**Finding the biaxial strain in the (001) plane at which CuInS2 (I-42d) reaches a target band gap**

Calculations with r2SCAN in the unnamed plane-wave code are used to find the biaxial strain in the (001) plane at which the band gap of CuInS2 (I-42d) equals 0.222 eV within 0.007 eV. The available settings are 0, +1, +2 and +3 %. No other setting can be run.

First, +2 %: the run gives 0.265 eV. That lies above the target. To find the direction, a second run is made at 0 %, and it gives 0.358 eV.

The last two runs, joined by a straight line, point to about +2.9 %. At +3 %, the nearest available setting, the result is 0.227 eV. Since the result is within the tolerance, the search ends.